### Finding the pressure that gives MgSc2O4 (R3m) a chosen band gap

The question is at which pressure the band gap of MgSc2O4 (R3m) reaches 3.352 eV. A tolerance of 0.004 eV is allowed. Calculations with r2SCAN in VASP 6.6.1 answer it. The geometry of each crystal was first relaxed with PBEsol. We can run the calculation at 0, 2.5, 5 and 10 GPa, and at no other setting.

We start at 2.5 GPa. The result is 3.373 eV. The result exceeds the target. We need a second point to see the trend. At 10 GPa, the value is 3.309 eV. Draw a straight line through the last two points. It meets the target near 5.0 GPa. At 5 GPa, the closest setting, we get 3.353 eV. This matches the target of 3.352 eV within the tolerance. The search ends after three runs.